Tuning the density of Co5Pd3 (Pm) by biaxial strain in the (100) plane

We want the biaxial strain in the (100) plane at which Co5Pd3 (Pm) has a density of 10.43 g/cm³, with a tolerance of 0.01 g/cm³. Each run is a PBEsol calculation in VASP 6.6.1. The available settings are -1, -0.5, 0, +0.5 and +1 %. Values between them cannot be run.

The first setting tried is 0 %, which gives 10.49 g/cm³. At this point the result is too high. It is known that stretching a crystal usually lowers its density. Applying this, the next setting is +0.5 %, and the run gives 10.43 g/cm³. This result is within the tolerance, and the search ends after two runs.